There are 11 single layers. We need one with a minimum direct gap of 1.7 eV within 0.1 eV. Each candidate is run separately with optB86b-vdW in VASP. Earlier calculations give the mean nearest-neighbour distance of each candidate:

| candidate | mean nearest-neighbour distance (Å) |
|---|---|
| HfS2 | 2.542 |
| SnSe | 2.724 |
| BN | 1.450 |
| ScSbTeSe2 | 2.776 |
| SbAsTeSe2 | 2.789 |
| SnS2 | 2.588 |
| BP | 1.854 |
| SnS | 2.581 |
| WMoS4 | 2.409 |
| SnTe | 2.918 |
| GeSe | 2.547 |

Earlier results for single layers show that a larger mean nearest-neighbour distance mostly goes with a smaller minimum direct gap. This guides the choice.

1. First candidate: BN. Its minimum direct gap is 4.7 eV.
2. Too high. We choose SnS2, with a larger mean nearest-neighbour distance of 2.588 Å. It gives 1.8 eV.

This is the crystal that was looked for. The search ends after two runs.